A screen of films that contain selenium by electron affinity

The aim is to find, among 15 films that contain selenium, a crystal whose electron affinity is 3.04 eV to within 0.07 eV. Candidates were calculated one after another using r2SCAN in the unnamed code. For each candidate, the band gap has already been calculated. These values are collected below.

| candidate | crystal structure | film | band gap (eV) |
|---|---|---|---|
| MgSe(11-20) | – | 8 Å, Se at the surface | 3.54 |
| TlAgSe(010) | Pnma | 4.6 Å | 1.17 |
| CuBSe2(110) | I-42d | 5.6 Å | 1.00 |
| Zn3Hg2Se5(100) | Imm2 | 4.1 Å | 2.09 |
| Mg2Zn3TeSe4(11-20) | R3m | 4.1 Å | 2.99 |
| Cu2GeSe3(010) | Cc | 17.9 Å | 0.26 |
| ZnCd4Te4Se(100) | I-4m2 | 9.0 Å | 1.76 |
| Cu2GeSe2S(100) | Cmc2_1 | 11.5 Å | 0.68 |
| Zn2Cd2SeS3(11-20) | R3m | 8.0 Å | 2.24 |
| Cd3SeS2(100) | Imm2 | 10.4 Å | 1.87 |
| Cd2SeS(110) | – | 8 Å, S at the surface | 0.75 |
| Pb5Te2Se2S(11-20) | R3m | 6.6 Å | 0.85 |
| ZnCdSe2(11-20) | P3m1 | 6.2 Å | 2.36 |
| Mg2Cd2HgTeSe4(100) | C2 | 9.7 Å | 1.57 |
| Rb2Se(110) | antifluorite | 23.0 Å | 1.97 |

Earlier results for films that contain selenium show that those with a larger band gap mostly have a smaller electron affinity. This tendency guides the choice of the next candidate. Starting with CuBSe2(110), the result is 4.52 eV. To lower the result, a candidate with a larger band gap is needed. ZnCdSe2(11-20), at 2.36 eV, gives 3.73 eV. The next candidate is Mg2Zn3TeSe4(11-20), selected for its larger band gap of 2.99 eV, since the previous value was too high. Its result is 3.08 eV. The result falls within the tolerance, so this crystal is the one that was looked for, and the search ends after three runs.